Using PET-OMat-S in UPET, we look for the share of Pt replaced by Pd at which SrPt2 (cubic Laves) has a volume per atom of 20.692 Å³, give or take 0.020 Å³. Only the settings 0, 25, 50, 75 and 100 % can be used for runs.

We start at 50 % and obtain 20.579 Å³.

This is below the target, and one run does not show which way to go, so a second run is made at 75 %. It gives 20.700 Å³. The result is within the tolerance, which ends the search.